Search for a target transverse speed of sound among crystals of space group P3m1

The search looks among 10 crystals of space group P3m1 for one with a transverse speed of sound of 4.20 km/s, within 0.10 km/s. Candidates are calculated one by one with PET-MAD-S 1.6 in UPET.

Earlier calculations provide the mean nearest-neighbour distance of all candidates. They are listed here.

```json
[
  {"candidate": "La2InAu2Ge", "mean nearest-neighbour distance (Å)": 2.8716},
  {"candidate": "Al3SbAsP", "mean nearest-neighbour distance (Å)": 2.4558},
  {"candidate": "Ga2AsP", "mean nearest-neighbour distance (Å)": 2.3879},
  {"candidate": "GaInSb2", "mean nearest-neighbour distance (Å)": 2.7060},
  {"candidate": "Zn5HgTe5S", "mean nearest-neighbour distance (Å)": 2.5906},
  {"candidate": "SiSnC2", "mean nearest-neighbour distance (Å)": 1.9819},
  {"candidate": "Cd4HgTe5", "mean nearest-neighbour distance (Å)": 2.8382},
  {"candidate": "Al2GaP2N", "mean nearest-neighbour distance (Å)": 2.1514},
  {"candidate": "AuPdSnBi", "mean nearest-neighbour distance (Å)": 2.7760},
  {"candidate": "Al2InBi3", "mean nearest-neighbour distance (Å)": 2.7811}
]
```

Among crystals of space group P3m1, a larger mean nearest-neighbour distance has mostly gone with a lower transverse speed of sound in earlier results. The search uses this to pick the next candidate.

1. AuPdSnBi comes first and gives a transverse speed of sound of 1.11 km/s.
2. The result falls short of the target. Al2GaP2N, whose mean nearest-neighbour distance is smaller at 2.1514 Å, follows and gives 4.19 km/s.

This is the crystal that was looked for, and the search ends.